**Finding the biaxial strain in the (0001) plane that gives ZrHf2CN (R3m) a target volume per atom**

At which biaxial strain in the (0001) plane does the volume per atom of ZrHf2CN (R3m) reach 14.426 Å³, within 0.020 Å³? We answer this with r2SCAN calculations in VASP. The available settings are -1.5, -1, -0.5 and 0 %, and no others can be used for a run.

We begin with −0.5 %, which gives 14.603 Å³. The current value is too high, and since stretching a crystal usually gives it more volume, we choose −1.5 % for the next run. It yields 14.389 Å³. The runs at −1.5 % and −0.5 % enclose the target. The next one, at −1 %, gives 14.495 Å³. The target of 14.426 Å³ falls between the results for −1.5 % and −1 %, but both miss it by more than the tolerance. Of the two, −1.5 % is closer, giving 14.389 Å³. Interpolating linearly between them, we would reach 14.426 Å³ at about −1.33 %.